# Adjusting pressure to reach a chosen lattice parameter c for WSeS (R3m)

The question is at what pressure the lattice parameter c of WSeS (R3m) reaches 18.012 Å, to within 0.030 Å. It is answered by calculations with PBE+D3(BJ) in GPAW 26.7.0. Runs can only be done at 0, 1, 2 and 3 GPa. Nothing in between is available.

A first calculation at 0 GPa comes out at 18.598 Å. 2 GPa was chosen next because pressure usually shortens the lattice parameters and the last value was too high. It comes out at 18.177 Å. A straight line through the last two runs reaches the target at about 2.8 GPa. The nearest setting available is 3 GPa, which gives 18.023 Å. Inside the tolerance, so no further runs are needed. Three runs in all.